### Finding the right biaxial strain in the (100) plane for a target density of ZrTiPb2O6 (P4mm)

At what biaxial strain in the (100) plane is the density of ZrTiPb2O6 (P4mm) equal to 8.08 g/cm³, within 0.02 g/cm³? We settle this with PBEsol calculations in VASP. Keep in mind that the runs are limited to -3, -2, -1 and 0 %.

We start at 0 % and get 7.97 g/cm³. So far the result is too low. We know that stretching a crystal usually lowers its density. That points us to -1 %, and this run gives 8.07 g/cm³. That is within the tolerance, so the search ends here after two runs.